Runs with GAM in VASP are used to locate the biaxial strain in the (100) plane at which the in-plane stress of TiCu (P4/nmm) equals 3.17 GPa, within 0.40 GPa. The calculations can be done at -2.4, -1.2, +1.2 and +2.4 % and at no other settings.

The first calculation, at +1.2 %, yields 1.73 GPa. Value too low at this point. Because more stretching needs more tensile stress, the correction points toward +2.4 %. Run at +2.4 %: 3.37 GPa. That meets the target 3.17 GPa within tolerance. Search stopped after two runs.